Here the goal is a volume per atom of 18.218 Å³ for Ta (bcc), to within 0.005 Å³, by adjusting the share of Ta replaced by Nb. I did the calculations with PBE in Quantum ESPRESSO. I can only run the calculations at 0, 25, 50, 75 and 100 %, so the answer has to come from one of those settings.

I started at 75 % and got 18.204 Å³. This is below the target, but one run isn't enough to know where to go, so the second run was at 25 %, giving 18.244 Å³. The straight line through the last two results hits the target around 58 %. The closest setting is 50 %, and that gives 18.221 Å³. So 50 % does it, with 18.221 Å³, close enough to 18.218 Å³. It took three runs.